The volume per atom of AlB3PN3 (Cm) should reach 10.45 Å³ within 0.02 Å³. The biaxial strain in the (001) plane is varied to find the point. Method: GFN1-xTB, program: tblite. The available settings are 0, +1, +2 and +3 %. No others can be run.

Run 1, at 0 %: 10.29 Å³. Current value: too low. Since stretching a crystal usually gives it more volume, the search moves toward +1 %. The run at +1 % gives 10.45 Å³. The target was 10.45 Å³. This result is within the tolerance. No further runs are needed.